Finding the thickness of a film with (110) faces that gives GaSb (zinc blende) a set surface energy

We sought the thickness of a film with (110) faces at which the surface energy of GaSb (zinc blende) reached 0.654 J/m² to within 0.001 J/m², using LDA calculations in CP2K. The available runs covered 4.3, 8.6, 13 and 17.3 Å and no other settings.

A first run at 4.3 Å gave 0.545 J/m². With the first run at one end of the range and its value too low, the remaining settings all lay on one side. We ran 8.6 Å next and obtained 0.645 J/m².

The direction was right but the step too small, so we tried 17.3 Å. This gave 0.657 J/m². The results at 8.6 Å and 17.3 Å bracketed the target. A run at 13 Å, between the two, gave 0.654 J/m². This was within the tolerance, and the search ended after four runs.